We ask at which biaxial strain in the (0001) plane the strain normal to the plane of MgZn4O5 (P3m1) reaches -0.4 %, within 0.1 %, and answer this with MACE-MPA-0 calculations in MACE. Runs are available at -1, -0.5, +0.5 and +1 % and at no other settings.

A first run at -1 % returns 1.0 %.

The value so far is too high. Since a crystal that is stretched in a plane usually gets thinner across it, the next run moved to +0.5 %, which gave -0.5 %.

The result falls within the tolerance, so this setting is the one we keep.

An interpolation between the runs places a value of exactly -0.4 % at roughly +0.400 %.